The question is at which pressure the lattice parameter c of Pt8Bi2Te (P4/mmm) reaches 12.470 Å, to within 0.008 Å. Calculations with VASP at the PBEsol level are used to answer it. Calculations are, however, available only at 0, 1.5, 3 and 4.5 GPa, so the answer must be drawn from these settings alone.

We begin at 0 GPa, which gives 12.625 Å. 1.5 GPa is the setting taken next. The reasoning is straightforward: the value is at present too high, and pressure usually shortens the lattice parameters. At 1.5 GPa the calculation gives 12.572 Å.

Drawing a straight line through the two most recent results, one expects the target at roughly 4.4 GPa. At 4.5 GPa, the nearest available setting, the value is 12.474 Å. The target of 12.470 Å is thereby met to within the tolerance, and the search stops here.